At which pressure does the volume per atom of ZnSnO3 (R32) come to 11.060 Å³, to within 0.020 Å³? We answer this question with LDA+U calculations in the unnamed code. Only the settings 0, 2.5, 5 and 7.5 GPa may be used for runs. Intermediate values are not accessible.

A first calculation at 7.5 GPa gives a value of 10.649 Å³. Because pressure lowers the volume per atom, a result that is too low tells us on which side of the current setting to look. The next run uses 5 GPa and yields 10.775 Å³. From a linear estimate based on the last two runs, the target should be reached at about −0.7 GPa. The run at 0 GPa, the nearest possible setting, gives 11.051 Å³. This value is close enough to 11.060 Å³, and the search is complete after three runs.